At what pressure does the lattice parameter c of BaSrTi2O6 (P4/mmm) come to 3.9374 Å, within a tolerance of 0.0020 Å? Calculations with PBE in GPAW are used to find out. For this question the available runs cover 0, 1.5, 3 and 6 GPa only.

The opening run is made at 0 GPa and comes out at 3.9826 Å. So far the result is too high. It is known that pressure usually shortens the lattice parameters, so 3 GPa is the natural next step, and it gives 3.9596 Å.

A linear estimate from the last two results puts the target near 5.9 GPa, so the next run is at 6 GPa, the closest setting available, and gives 3.9384 Å. The value is close enough to the target of 3.9374 Å, which ends the search after three runs.